Locating the pressure at which ZrWMo2Te6Se2 (Pm) reaches a set density

We search for the pressure that brings the density of ZrWMo2Te6Se2 (Pm) to 8.50 g/cm³, allowing 0.05 g/cm³, using LDA in SIESTA 5.4.2. Calculations can be done at 0, 2, 4 and 8 GPa only, which sets the resolution of the answer.

Starting from 0 GPa, the calculation returns 7.96 g/cm³. So far the result is too low. It is known that pressure raises the density. This points to 2 GPa as the next setting, which yields 8.27 g/cm³. A linear estimate from the last two runs puts the target near 3.5 GPa. We run at 4 GPa, the closest available setting, and obtain 8.53 g/cm³. With this, the target is met and the search is complete.